## On the share of Al replaced by Cu required for a given volume per atom of TiAl (P4/mmm)

Calculations with PBEsol, performed in VASP 6.6.1, are used to determine the share of Al replaced by Cu at which TiAl (P4/mmm) attains a volume per atom of 14.63 Å³, to within 0.10 Å³. The set of settings at which calculations were possible is limited to 0, 25, 50, 75 and 100 %.

Calculated at 25 %, the value is 15.23 Å³. The value lies above the target. To establish the direction in which to proceed, a second run is made at 0 %, with the result 15.78 Å³.

Drawing a straight line through the two most recent results suggests about 52 %. The run is therefore made at 50 %, the nearest available setting, and yields 14.66 Å³. Since this agrees with the target of 14.63 Å³ to within the tolerance, the search concludes after three runs.

The following table gathers the runs described in this section, listed in the order in which they were performed.

```
share replaced (%)	volume per atom (Å³)
25	15.23
0	15.78
50	14.66
```